**Screen of crystals that contain boron by band gap**

Using LDA in GPAW, the band gap is calculated candidate by candidate until one of the 16 crystals that contain boron comes within 0.10 eV of 1.38 eV. Before these calculations, the crystal structures had been relaxed with r2SCAN+D3(BJ). For each candidate, the table gives the mean atomic mass, which is known beforehand.

| candidate | mean atomic mass (u) |
|---|---|
| ScB5N6 (P-62m) | 15 |
| GaB5N6 (P-62m) | 17 |
| InB5PN5 (P3m1) | 22 |
| InB3PN3 (Pmm2) | 28 |
| B2AsN (Cmm2) | 28 |
| B6SbN5 (P-6m2) | 21 |
| GaB3N4 (Imm2) | 20 |
| AlB7N8 (Fmm2) | 13 |
| AlB3N4 (Pmm2) | 14 |
| AlB3N4 (Imm2) | 14 |
| InB7P8 (Pmm2) | 27 |
| InB2SbN2 (P3m1) | 48 |
| BS (R-3m) | 21 |
| BSe (R-3m) | 45 |
| B2PN (Amm2) | 17 |
| GaB2PN2 (P3m1) | 25 |

Within crystals that contain boron, earlier results point to a smaller band gap for those with a higher mean atomic mass, in most cases. This serves as a guide in the search. The search begins with GaB2PN2, which gives 0.00 eV. Since the value is below the target, a candidate with a lower mean atomic mass is chosen: AlB3N4 (Pmm2), at 14 u. Its result is 2.34 eV. By a linear estimate from the last two results, the target corresponds to a mean atomic mass of about 19 u. Among those left, GaB3N4 is nearest with 20 u. It gives 1.42 eV. With this result, the search has found its crystal.